The question was which of 8 films with (100) faces that contain sulfur has a work function of 3.7 eV, to within 0.1 eV. I calculated the work function for one candidate at a time with PBEsol in GPAW 26.7.0. The candidates' mean nearest-neighbour distances, from calculations done earlier, are set out in this table:

| candidate | crystal structure | film | mean nearest-neighbour distance (Å) |
|---|---|---|---|
| CuAgAs2S2(100) | Pmn2_1 | 7.6 Å | 2.2787 |
| Cs2LiVS4(100) | Fddd | 4.4 Å | 2.4671 |
| V5S2O8(100) | – | 11 Å, S at the surface | 1.9014 |
| V2SeS(100) | Pmmn | 8.0 Å | 2.2894 |
| ScCu2PS2(100) | I4/mmm | 3.7 Å | 2.2666 |
| Bi2SO2(100) | I4/mmm | 5.7 Å | 2.3604 |
| Ti2SeS(100) | Imm2 | 4.9 Å | 2.4527 |
| NbS2(100) | rutile | 9.0 Å | 2.3663 |

Within films with (100) faces that contain sulfur, earlier results point to a smaller work function for those with a larger mean nearest-neighbour distance in most cases, so I used that as a guide.

First up was V5S2O8(100), at 5.8 eV.

That is too high, so the next candidate had a larger mean nearest-neighbour distance: Bi2SO2(100), at 2.3604 Å. It gave 4.3 eV.

Being above the target, this pointed towards a larger mean nearest-neighbour distance, so I took Cs2LiVS4(100) next, with a mean nearest-neighbour distance of 2.4671 Å, and got 3.7 eV.

So this is the crystal in question, and the search ended after three runs.